Calculations with PBE+D3 in CP2K are used to determine the biaxial strain in the (0001) plane at which Sn2Se3S (P-3m1) reaches a strain normal to the plane of 1.12 %, allowing a deviation of 0.10 %. Calculations are available only at -1, -0.5, +0.5 and +1 %, so the answer can be given only in terms of these settings.

The first setting tried is +1 %, which gives -1.21 %.
The present value is too low. Given that a crystal that is stretched in a plane usually gets thinner across it, the appropriate step is towards -0.5 %, and the run at that setting returned 0.54 %.
A linear estimate based on the last two runs puts the target near -1.00 %. Since the closest setting available is -1 %, the run is made there, with a result of 1.06 %.
This falls within the tolerance around the target of 1.12 %, so the search closes after three runs.

Taken together, the runs of this section appear in the following table in chronological order.

| strain (%) | normal strain (%) |
|---|---|
| 1 | -1.21 |
| -0.5 | 0.54 |
| -1 | 1.06 |